I want to find the uniaxial strain along x at which Be (hcp) has a volume per atom of 7.79 Å³, to within 0.02 Å³. The runs use PBE in the unnamed code. For reference, the settings that can be run are -3, -2.5, -2, -1.5, -1, -0.5, 0, +0.5, +1, +1.5, +2, +2.5 and +3 %. Values in between cannot be computed directly.

I start at 0 %, which gives 7.91 Å³. The value so far is too high. Since stretching a crystal usually gives it more volume, the next run moves to -2.5 %, which gives 7.71 Å³. From the last two runs, a linear estimate gives -1.50 %. The closest setting available is -1.5 %, and it gives 7.79 Å³. The result is within the tolerance, so no further runs are needed. The search took three runs in total.